**Screening films that contain gallium for ionisation energy**

Which of 9 films that contain gallium has an ionisation energy of 6.086 eV, within 0.040 eV? The ionisation energy is calculated with LDA in CP2K 2026.2, one candidate at a time. The following values of mean nearest-neighbour distance come from earlier calculations on the candidates.

```
candidate       crystal structure    film  mean nearest-neighbour distance (Å)
GaSb(110)             zinc blende  17.3 Å                                 2.61
Ga3As2P(010)                 Imm2  17.8 Å                                 2.37
GaInSbN(11-20)                R3m   3.9 Å                                 2.08
GaInP2(11-20)                 R3m   4.0 Å                                 2.28
AlGaO3(001)                  C2/m  11.1 Å                                 1.77
AlGa4Sb5(100)                Imm2   4.3 Å                                 2.58
GaN(110)              zinc blende   9.7 Å                                 1.90
Ga3AsN2(010)               Cmc2_1   8.9 Å                                 1.97
AlGaPN(11-20)                 R3m   3.5 Å                                 1.92
```

The choice among films that contain gallium is guided by earlier results. Within films that contain gallium, a larger mean nearest-neighbour distance mostly comes with a lower ionisation energy. For AlGa4Sb5(100), the first candidate, the ionisation energy comes out as 5.011 eV. This is too low, so a crystal with a smaller mean nearest-neighbour distance is next: GaInSbN(11-20), at 2.08 Å. It gives 5.263 eV. The result falls short of the target. AlGaO3(001), whose mean nearest-neighbour distance is smaller at 1.77 Å, follows and gives 7.008 eV. A straight line through the last two points suggests a mean nearest-neighbour distance of about 1.93 Å, so AlGaPN(11-20), with 1.92 Å, is next. It gives 6.059 eV. This crystal meets the target of 6.086 eV, so the search stops here.